## LaYSc2O6 (P-3m1): setting the mean nearest-neighbour distance through the choice of biaxial strain in the (10-10) plane

I searched for the biaxial strain in the (10-10) plane that gives LaYSc2O6 (P-3m1) a mean nearest-neighbour distance of 2.141 Å, accepting a deviation of 0.001 Å. All runs used PBE with VASP. Please keep in mind that only 0, +1, +2 and +3 % can be computed. Intermediate settings are not accessible.

At 0 %, the calculation gives 2.129 Å.

At this point the result is too low. It is known that stretching a crystal usually moves its atoms apart, so the search moves to +2 %. This gives 2.141 Å. With the result inside the tolerance, the search stops at this point.